**Search over biaxial strain in the (0001) plane for a specified density of BaLiAs (P-6m2)**

We require the biaxial strain in the (0001) plane that brings the density of BaLiAs (P-6m2) to 4.53 g/cm³ (tolerance 0.02 g/cm³). Runs were made with SevenNet at the SevenNet-l3i5 level. For this study, calculations are possible at -2.4, -1.2, 0, +1.2 and +2.4 % and at no other setting.

Starting at −1.2 %, the value obtained is 4.46 g/cm³. The result stands too low, and stretching a crystal usually lowers its density. On that basis −2.4 % is chosen next and gives 4.54 g/cm³. That lies within tolerance, and no further runs are needed. By interpolation between the runs, the value would be exactly 4.53 g/cm³ at roughly −2.25 %.